**Screening crystals that contain oxygen for a given band gap**

We search 10 crystals that contain oxygen for a band gap of 1.3 eV, within 0.1 eV. Each candidate is calculated in turn with PBE in GPAW 26.7.0. Before these calculations, the structures were relaxed with a different method, PBEsol.

The mean atomic mass of each candidate is already known. The table lists it.

| candidate | mean atomic mass (u) |
|---|---|
| SiGeSn2O8 (Immm) | 39 |
| Li2ZrSiO5 (P4/nmm) | 24 |
| TiPbBi2O6 (Pmm2) | 77 |
| BaSb2O6 (P-31m) | 53 |
| Li4C2SO5 (C2) | 14 |
| HfVO4 (R-3m) | 49 |
| KLiNb2O6 (R32) | 33 |
| Ta2O5 (Pbam) | 63 |
| HfTiSn2O6 (I4mm) | 56 |
| NaLi3Nb4O12 (R3) | 30 |

Earlier results for crystals that contain oxygen show that those with a higher mean atomic mass mostly have a smaller band gap. This guides the choice of candidate.

First comes HfTiSn2O6. Its result is 1.5 eV.

Since the result is too high, Ta2O5 comes next. Its mean atomic mass of 63 u is higher. The calculation gives 3.0 eV.

The result for Ta2O5 moved away from the target. This goes against the rule of thumb. So the mean atomic mass is not all that counts. The search goes on. Since the result is too high, TiPbBi2O6 comes next. Its mean atomic mass of 77 u is higher. The calculation gives 1.4 eV.

The crystal matches the target within the tolerance. The search ends.